# A target longitudinal speed of sound among crystals of four elements

The task is to find which of 13 crystals of four elements has a longitudinal speed of sound of 6.974 km/s, within 0.100 km/s. The longitudinal speed of sound is calculated for one candidate at a time with PET-OMat-S in UPET 0.3.1.

Values of the mean nearest-neighbour distance, known from earlier calculations, are available for every candidate:

| candidate | mean nearest-neighbour distance (Å) |
|---|---|
| Mn2Al4NiHg (Pmmm) | 2.62 |
| B4Sb2AsP (Pm) | 2.07 |
| Hf2Nb2AlN5 (I4/mmm) | 2.14 |
| Al5AgWMo (P4/mmm) | 2.75 |
| Ti3TaSi4Ge4 (C2) | 2.57 |
| PrMnSO2 (P4/mmm) | 2.25 |
| AlBSbP (Pmm2) | 2.19 |
| BaCaLi2Sb2 (P-3m1) | 3.03 |
| CuAg3Pd2Sn2 (Pm) | 2.81 |
| GaIn4As2P3 (Imm2) | 2.56 |
| AlHgSbSe (R3m) | 2.57 |
| Zr2Ti2CN3 (R3m) | 2.20 |
| Ni4CuAgSn2 (P4/mmm) | 2.61 |

In crystals of four elements, the longitudinal speed of sound is mostly lower when the mean nearest-neighbour distance is larger, as earlier results show. The search uses this trend to pick candidates. First calculated is Al5AgWMo. Its longitudinal speed of sound comes out as 6.110 km/s. Too low. The next candidate, Ti3TaSi4Ge4, has a smaller mean nearest-neighbour distance of 2.57 Å and gives 6.295 km/s. To raise the result, the search moves to a smaller mean nearest-neighbour distance, choosing PrMnSO2 (2.25 Å). Its result is 5.813 km/s. Contrary to the rule of thumb, PrMnSO2 lies further from the target, which shows that mean nearest-neighbour distance alone does not decide. The search goes on. To raise the result, the search moves to a smaller mean nearest-neighbour distance, choosing B4Sb2AsP (2.07 Å). Its result is 6.877 km/s. With this value inside the tolerance, the crystal is the one sought, and the workflow finishes after four runs.